The minimum direct gap of crystals of three elements: a search for a set value

Here we have 10 crystals of three elements. We want one whose minimum direct gap is 0.80 eV, give or take 0.10 eV. The runs use HSE06 in VASP, one candidate at a time. The structures used here come from an earlier relaxation with r2SCAN. For each candidate we already know the mean atomic mass:

<table>
<tr><th>candidate</th><th>structure</th><th>mean atomic mass (u)</th></tr>
<tr><td>InAgO2</td><td>R-3m</td><td>63.7</td></tr>
<tr><td>AlSiP</td><td>P3m1</td><td>28.7</td></tr>
<tr><td>Cd6SeS5</td><td>P3m1</td><td>76.1</td></tr>
<tr><td>V2Cd2O7</td><td>C2/m</td><td>39.9</td></tr>
<tr><td>ZnCd2Se3</td><td>Cc</td><td>87.9</td></tr>
<tr><td>AlGa4As5</td><td>R3m</td><td>68.0</td></tr>
<tr><td>ZrHfO4</td><td>R-3m</td><td>55.6</td></tr>
<tr><td>In3Sb2As</td><td>I-4m2</td><td>110.5</td></tr>
<tr><td>MgZnO2</td><td>Cmmm</td><td>30.4</td></tr>
<tr><td>TiFe2Si</td><td>Heusler</td><td>46.9</td></tr>
</table>

We choose the next candidate with a rule from earlier results. For crystals of three elements, the minimum direct gap is mostly smaller when the mean atomic mass is higher.

First we calculate AlSiP. Its minimum direct gap is 2.70 eV. The result is too high. A crystal with a higher mean atomic mass should help. We choose InAgO2, at 63.7 u, and get 2.52 eV. This lies above the target. So we move to a higher mean atomic mass. ZnCd2Se3 has 87.9 u and gives 1.75 eV. Too high. We need a higher mean atomic mass, so we take In3Sb2As (110.5 u). It gives 0.20 eV. After four runs, the search stops. The results and the search rule point to a mean atomic mass between 87.9 u and 110.5 u. None of the remaining candidates lies there. The nearest value came from In3Sb2As: 0.20 eV.